# Going through crystals that contain silver for one with the wanted Young's modulus

Goal: find which of 8 crystals that contain silver has a Young's modulus of 36 GPa, within 5 GPa. We calculate the Young's modulus one candidate at a time with PET-OMat-S in UPET 0.3.1. The table below gives the formation energy of each candidate, taken from earlier calculations.

| candidate | formation energy (eV/atom) |
|---|---|
| Li4Ag2BiSb (P-4m2) | -0.400 |
| TiAgRu2 (I-4m2) | 0.074 |
| AgPtW2 (Pmm2) | 0.237 |
| Al2NiAg (R3m) | -0.082 |
| AlCoAgIr (F-43m) | -0.003 |
| AgPd3Sn (R3m) | 0.001 |
| CoNiCuAgSn4 (Pm) | -0.057 |
| Al2CuAg (P-6m2) | -0.080 |

For crystals that contain silver, past results show formation energy and Young's modulus mostly rising together: a higher formation energy, a higher Young's modulus. That steers the search.

We started with Al2CuAg. Its Young's modulus comes out at 93 GPa. The last result is above the target, so the search moves to a lower formation energy. Li4Ag2BiSb, with -0.400 eV/atom, gives 34 GPa. So this crystal is the one the search was after. Done after two runs.